Search for the biaxial strain in the (001) plane that gives HoGa3Cd2Co (P-4m2) a target volume per atom

At which biaxial strain in the (001) plane does HoGa3Cd2Co (P-4m2) have a volume per atom of 19.23 Å³? A deviation of up to 0.06 Å³ is accepted. The search uses PBE calculations run in VASP. The set of accessible settings is limited to -3, -1.5, 0, +1.5 and +3 %.

The first run is made at 0 %. It gives 19.52 Å³.
The current value is too high. It is known that stretching a crystal usually gives it more volume. The next setting is chosen on that basis. The run uses −1.5 %. It gives 19.23 Å³.
The setting −1.5 % gives 19.23 Å³. The target is met after two runs.